## Searching crystals with the rock-salt structure for a given density of states near the Fermi level

Among 17 crystals with the rock-salt structure, I looked for one with a density of states near the Fermi level of 0.649 states/eV per atom, give or take 0.020 states/eV per atom. Each candidate was calculated separately with rSCAN in GPAW. For the geometries, I used structures that had already been relaxed with PBEsol, a different method. Here are the candidates with their known mean atomic mass:

| candidate | mean atomic mass (u) |
|---|---|
| InP | 73 |
| TiC | 30 |
| CrN | 33 |
| LaTe | 133 |
| BP | 21 |
| LaS | 85 |
| ZrN | 53 |
| InAs | 95 |
| NbN | 53 |
| ZrC | 52 |
| NiSe | 69 |
| ScSe | 62 |
| ScP | 38 |
| HgTe | 164 |
| LaSe | 109 |
| HfN | 96 |
| TiN | 31 |

Earlier results for crystals with the rock-salt structure show that a higher mean atomic mass mostly goes with a higher density of states near the Fermi level, so that's a useful guide for picking the next candidate.

1. InAs comes first, at 0.522 states/eV per atom.
2. Too low means going to a higher mean atomic mass. For LaTe (mean atomic mass 133 u) the result is 0.641 states/eV per atom.

This one meets the target of 0.649 states/eV per atom, so the search ends here after two runs.